To find the share of Ge replaced by Ga giving WMoSi2Ge2 (P4mm) a lattice parameter c of 8.095 Å (tolerance 0.002 Å), a series of PET-OMat-S calculations was run in UPET. Only the settings 0, 6.25, 12.5 and 25 % can be run.

At 0 %, the calculated value is 8.090 Å. The first run used a setting at one end of the range, and its result was too low. Only settings on one side of it remain, so 6.25 % is run next. It gives 8.095 Å. The result is within the tolerance, so no further runs are needed. Total: two runs.